The target is a Fermi velocity of 5.685 ×10⁵ m/s for TaMoC2 (R-3m), within 0.010 ×10⁵ m/s. The setting to vary is pressure. Each run uses PBE in VASP. The settings at which a calculation may be performed are restricted to 0, 3, 6 and 9 GPa.

The search begins at 0 GPa. There the value is 5.614 ×10⁵ m/s. The first run used a setting at one end of the range. Its result was too low. Only settings on one side remain. The next run uses 6 GPa. It gives 5.747 ×10⁵ m/s. A linear estimate puts the target near 3.2 GPa. The nearest setting available is 3 GPa. There the result is 5.681 ×10⁵ m/s. This is within the tolerance. The search ends here.

Here are all the runs described above. They are listed in the order they were made.

| pressure (GPa) | mean Fermi velocity (×10⁵ m/s) |
|---|---|
| 0 | 5.614 |
| 6 | 5.747 |
| 3 | 5.681 |